## Searching crystals that contain fluorine for a wanted elastic constant C44

The aim is to find, among 9 crystals that contain fluorine, one with an elastic constant C44 of 17.7 GPa, within 1.0 GPa. We calculate the elastic constant C44 for one candidate at a time with LDA in Quantum ESPRESSO.

From earlier calculations, the candidates have the following values of formation energy:

| candidate | structure | formation energy (eV/atom) |
|---|---|---|
| LiF | rock salt | −3.22 |
| NaF | rock salt | −2.92 |
| LiBiF4 | R-3m | −2.68 |
| Sr2CaF6 | P-3m1 | −4.19 |
| BaHF | half-Heusler | −2.35 |
| CaF2 | fluorite | −4.22 |
| RbGaF4 | I-4m2 | −2.82 |
| RbF | rock salt | −2.86 |
| RbAgF3 | cubic perovskite | −2.03 |

The choice is guided by earlier results for crystals that contain fluorine, where the elastic constant C44 is mostly lower when the formation energy is higher.

The first candidate is LiBiF4, with an elastic constant C44 of 32.4 GPa.

Too high. We move to a higher formation energy and try RbAgF3 (−2.03 eV/atom), which gives 15.0 GPa.

From the last two results, a straight line suggests a formation energy of roughly −2.13 eV/atom. We try BaHF (−2.35 eV/atom), the nearest remaining, and get 27.7 GPa.

We stopped here without finding a suitable crystal. Judging by the data collected and the rule that guided the choices, a formation energy from −2.35 eV/atom to −2.03 eV/atom is what's needed. None of the candidates not yet computed sits in that window. The best we got was 15.0 GPa, for RbAgF3.